Dependence of the volume per atom of TaPt3 (Pmmn) on biaxial strain in the (001) plane

At what biaxial strain in the (001) plane does the volume per atom of TaPt3 (Pmmn) come to 15.710 Å³, within 0.020 Å³? Calculations with PET-OMat-S in UPET answer this. The runs are restricted to -3, -2, -1 and 0 %.

At 0 % the result is 15.873 Å³.
The result is too high, and because stretching a crystal usually gives it more volume, the correction points toward -2 %. The run there gives 15.548 Å³.
A linear estimate places the target at about -1.0 %. The run at the nearest setting, -1 %, yields 15.704 Å³.
This is within the tolerance of the target, and the search ends.